The target is a volume per atom of 26.60 Å³ ± 0.04 Å³ for AlCuTe2 (P3m1). The biaxial strain in the (0001) plane is varied and each setting is evaluated with PBEsol in GPAW. Calculations are available only at the following settings: -1, -0.5, 0, +0.5 and +1 %.

The search starts at +1 %, giving 27.39 Å³. The result so far is too high. Given that stretching a crystal usually gives it more volume, +0.5 % is chosen next and yields 27.20 Å³.

A linear fit to the two most recent results places the target near -1.08 %. At -1 %, the nearest setting available, the result is 26.62 Å³. This agrees with the target within the tolerance. The search ends after three runs.